Tuning of Ti7C2N5 (C2/m) toward a target density by means of the pressure

The aim is to identify the pressure for which the density of Ti7C2N5 (C2/m) equals 5.39 g/cm³ to within 0.01 g/cm³. This is addressed by calculations with VASP 6.6.1 at the r2SCAN level. Only the settings 0, 4, 8 and 12 GPa could be sampled in the runs.

The initial run is performed at 0 GPa and gives 5.25 g/cm³.

Because pressure raises the density, and the current value is too low, the search was moved to 8 GPa. There, 5.39 g/cm³ was obtained.

This is within the tolerance of the target, 5.39 g/cm³, and the search was ended after two runs.